Setting the lattice thermal conductivity at 300 K of BaF2 (fluorite) through control of biaxial strain in the (001) plane

The aim is to find the biaxial strain in the (001) plane that brings the lattice thermal conductivity at 300 K of BaF2 (fluorite) to 7.1 W/(m K) within 0.1 W/(m K), using PET-OMAD-S calculations performed in UPET 0.3.1. The available runs are restricted to the settings -3, -2, -1 and 0 %.

At 0 %, the first run yields 5.6 W/(m K). Because the initial run was made at the extreme setting and its value was too low, the search could continue in one direction only. At -2 % the value is 7.0 W/(m K). This meets the target within the tolerance, and the search is concluded.